Here the share of Al replaced by Sb is varied until the lattice parameter c of Al2Cu (I4/mcm) comes to 4.932 Å, allowing 0.003 Å either way. Each run is a MACE-MPA-0 calculation in MACE 0.3.16. Only the following settings can be run: 0, 3.12, 6.25 and 25 %.

At 3.12 % the result is 4.925 Å.

That is too low, and from one run alone it is not clear which way to go, so a second run is made at 0 %. It gives 4.908 Å.

That moved away from the target, so I went to the other side, to 6.25 %, which gives 4.941 Å.

The neighbouring settings 3.12 % and 6.25 % give results on either side of 4.932 Å, but both miss the tolerance, and there is nothing in between to try. The better of the two is 3.12 %, with 4.925 Å. Linear interpolation between them suggests the target would be reached at about 4.5 %.